## Adjusting the pressure to obtain a chosen minimum direct gap for TaPb2BiO6 (Pmm2)

This part of the report searches for the pressure that gives TaPb2BiO6 (Pmm2) a minimum direct gap of 0.94 eV, within 0.03 eV, based on calculations with rev-vdW-DF2 in VASP. Only the settings 0, 1.5, 3 and 6 GPa were available for the runs.

I started with a run at 0 GPa, which gives 1.61 eV. Run one used an end setting and came out too high. That leaves settings on one side only. Next is 1.5 GPa, which gives 1.45 eV. According to a straight line through the last two points, the target lies at about 6.3 GPa. The nearest setting that can be used is 6 GPa, which gives 0.93 eV. This is close enough to the target of 0.94 eV, so the search ended after three runs.

The following table brings together each of these runs, listed in the order they were done.

```
pressure (GPa)  minimum direct gap (eV)
0                                  1.61
1.5                                1.45
6                                  0.93
```